The target is a volume per atom of 23.145 Å³, with a tolerance of 0.700 Å³, among 15 crystals of space group P3m1. Each candidate is calculated in turn with PBE in SIESTA 5.4.2.

For each candidate, the table gives the mean atomic mass, which is known beforehand.

\begin{tabular}{lr}
\hline
candidate & mean atomic mass (u) \\
\hline
CdHgSeS & 106.01 \\
ZnCd3Se4 & 89.81 \\
WSnC2 & 81.64 \\
Mg3CdSe2S2 & 50.92 \\
Ga3SbAsP & 72.80 \\
SiC & 20.05 \\
Nb2Ge3Pb4C3 & 105.71 \\
LiAlO2 & 16.48 \\
NiPdTeSe & 92.92 \\
ZnSiN2 & 30.37 \\
Al2GaP3 & 36.10 \\
Zn3CdSe4 & 78.05 \\
In4Sb3As & 112.44 \\
TaWCO & 98.20 \\
ScGaN2 & 35.67 \\
\hline
\end{tabular}

The choice of candidates follows a pattern seen in earlier results for crystals of space group P3m1: a higher mean atomic mass mostly comes with a larger volume per atom.

1. First in line is CdHgSeS, with a volume per atom of 27.730 Å³.
2. Too high. The search turns to WSnC2, whose mean atomic mass of 81.64 u is lower, and finds 14.824 Å³.
3. By a linear estimate from the last two results, the target corresponds to a mean atomic mass of about 97.35 u. Among those left, TaWCO is nearest with 98.20 u. It gives 12.865 Å³.
4. The result for TaWCO moved away from the target, against the rule of thumb, so mean atomic mass is not all that counts. The search goes on. With the result too low, Nb2Ge3Pb4C3 follows, having a higher mean atomic mass of 105.71 u. It gives 22.919 Å³.

That makes it the crystal sought, and the search stops after four runs.